You wanted to know what biaxial strain in the (0001) plane brings the band gap of BN (wurtzite) to 5.86 eV, give or take 0.01 eV. I ran r2SCAN calculations in the unnamed code to find out. The set-up only allows runs at 0, +1, +2 and +3 %, so I can't check any intermediate values.

I started at 0 %, which gave 5.74 eV. The first run used a setting at one end of the range, and its result was too low. That leaves only the settings on one side, so I tried +1 % next, which gave 5.80 eV. Fitting a straight line to the last two runs points to about +2.0 %. The run at +2 %, as close to that as the settings allow, gave 5.86 eV. That falls within the tolerance, so no further runs were needed.